At which strain along [0001] under uniaxial stress does the volume per atom of Al2AsP (P3m1) reach 22.020 Å³, within 0.020 Å³? You answer this with PET-OMAD-S calculations in UPET 0.3.1. You can run the calculation only at 0, +1, +2 and +3 %.

You start at 0 % and obtain 21.638 Å³. The current value is too low. From physics we know that stretching a crystal usually gives it more volume, so +2 % is the sensible next choice. It yields 21.887 Å³. Drawing a straight line through the last two results puts the target near +3.1 %. The run at +3 %, the nearest setting, gives 22.015 Å³. The value is within the tolerance, and the search ends after three runs.